## Searching among crystals of space group R-3 for a given elastic constant C12

Which of 12 crystals of space group R-3 has an elastic constant C12 of 76.89 GPa, within 3.00 GPa? The elastic constant C12 is calculated for one candidate at a time with PET-OMat-S in UPET. Earlier calculations provide the volume per atom for all candidates, shown in the table.

\begin{tabular}{lr}
\hline
candidate & volume per atom (Å³) \\
\hline
CdHgC2S6 & 21.37 \\
TiFeBi2O6 & 13.03 \\
Cr2Te3 & 25.34 \\
C & 5.67 \\
FeAgC2O6 & 11.32 \\
FeCu5Sn6 & 19.07 \\
La3Ni2 & 25.53 \\
MnNiC2O6 & 10.03 \\
Sr2LaFeO6 & 14.39 \\
NbAl10Co & 15.51 \\
ScVB2O6 & 9.85 \\
Na6InAuS4 & 25.69 \\
\hline
\end{tabular}

Earlier results for crystals of space group R-3 show that those with a larger volume per atom mostly have a lower elastic constant C12. This guides the choice of the next candidate. The calculation for FeAgC2O6, the first candidate, gives 60.57 GPa. Since the value is too low, the search turns to a smaller volume per atom, choosing ScVB2O6 (9.85 Å³). It gives 135.90 GPa. A straight line through the last two results puts the target at a volume per atom of about 11.00 Å³. Among the crystals left, MnNiC2O6 comes nearest, at 10.03 Å³, and gives 80.60 GPa. The search ended without a match. Judging by the results so far and the rule that guided the search, the wanted crystal should have a volume per atom between 10.03 Å³ and 11.32 Å³, but none of the untried candidates falls in that range. The closest result was that of MnNiC2O6, at 80.60 GPa.